## Searching crystals of space group Imm2 for a given volume per atom

Let's find a crystal among 9 crystals of space group Imm2 whose volume per atom is 25.938 Å³, within 0.800 Å³. We run UPET with PET-OMat-S on one candidate at a time. The mean atomic mass is known for each crystal on the list:

```json
[
  {"candidate": "GaIn2Sb3", "mean atomic mass (u)": 110.8},
  {"candidate": "Ga3SbAsP", "mean atomic mass (u)": 72.8},
  {"candidate": "TaCo2Ru2W", "mean atomic mass (u)": 114.1},
  {"candidate": "Si2GeSnC2", "mean atomic mass (u)": 45.3},
  {"candidate": "Cs2SnI4Br2", "mean atomic mass (u)": 116.9},
  {"candidate": "In3As2N", "mean atomic mass (u)": 84.7},
  {"candidate": "Ga3AsP2", "mean atomic mass (u)": 57.7},
  {"candidate": "MgHg2S3", "mean atomic mass (u)": 86.9},
  {"candidate": "TaNbFe2O8", "mean atomic mass (u)": 42.8}
]
```

Earlier results for crystals of space group Imm2 show that those with a higher mean atomic mass mostly have a larger volume per atom, and we use this to guide the choice.

Our first choice is Ga3AsP2, and we get 21.782 Å³. With the value below the target, Ga3SbAsP is tried next for its higher mean atomic mass of 72.8 u. The result is 24.765 Å³. A straight line through the last two results puts the target at a mean atomic mass of about 78.7 u. Of the crystals left, In3As2N comes closest with 84.7 u, and it gives 24.282 Å³. In3As2N doesn't follow the rule of thumb, since its result lies further from the target. So there is more to it than the mean atomic mass. As the result falls short of the target, MgHg2S3, with a higher mean atomic mass of 86.9 u, is calculated next and gives 25.557 Å³. This result is close enough to 25.938 Å³, which makes it the crystal we were after.